Question: at which pressure does the mean nearest-neighbour distance of Cs2TiBr3Cl3 (R3m) reach 2.6352 Å, within 0.0040 Å? I answer it with PBEsol calculations in the unnamed code. My calculations are restricted to 0, 1.5, 3 and 4.5 GPa, so the answer has to come from those runs.

At 0 GPa the first run gives 2.6931 Å. The value so far is too high. Since pressure usually brings the atoms closer together, I moved to 1.5 GPa, which gives 2.6590 Å. Drawing a straight line through the last two results, I expect the target near 2.5 GPa. I run the closest setting, 3 GPa, and get 2.6364 Å. The result matches the target of 2.6352 Å closely enough, so I end the search.